Finding the share of Mg replaced by Al at which the volume per atom of MgSi2 (R-3m) is 18.41 Å³, within 0.09 Å³, took several PBEsol calculations in VASP, which I describe below. I should add that I can only run the calculations at 0, 25, 50, 75 and 100 % and at nothing in between.

My starting point was 50 %, and the result there was 18.13 Å³.

This was below the target, but with only one run I could not tell which direction to take, so I tried 100 % next and got 17.25 Å³.

The last two runs, joined by a straight line, point to about 34 %. I ran the nearest setting available, 25 %, which came out at 18.57 Å³.

No setting reached the target in the end. 25 % and 50 % are neighbours among the available settings, and 18.41 Å³ lies between their results, yet neither result falls within the tolerance. The closer of the two is 25 %, with 18.57 Å³, and a straight line between them reaches the target at about 34 %.